The question is which of 12 crystals of space group C2/m reaches a minimum direct gap of 0.53 eV, give or take 0.10 eV. Each candidate gets its own r2SCAN calculation in VASP 6.6.1.

From earlier calculations we already know the volume per atom for every candidate. The table lists them.

| candidate | volume per atom (Å³) |
|---|---|
| LaSc4InN6 | 12.91 |
| SiC | 10.82 |
| Lu2Si2O7 | 12.61 |
| LuCN | 13.18 |
| Hg2Pb3Se5 | 27.14 |
| ZrSi3O8 | 8.94 |
| YAl2GaN4 | 10.22 |
| NaCu7O4 | 13.60 |
| Sc6AlInN8 | 11.27 |
| Cu7AgO4 | 13.47 |
| TlCu7O4 | 14.52 |
| HfTiSn2S8 | 22.67 |

In crystals of space group C2/m, the trend from earlier results is that the minimum direct gap is mostly smaller where the volume per atom is larger. We'll let that guide the choice.

1. Our first calculation is for LuCN, and it gives 1.57 eV.
2. Since the result is above the target, we pick TlCu7O4 with its larger volume per atom of 14.52 Å³. That gives 0.82 eV.
3. Too high. Next is HfTiSn2S8, whose volume per atom is larger at 22.67 Å³, and it gives 0.52 eV.

This crystal fits, and the search ends after three runs.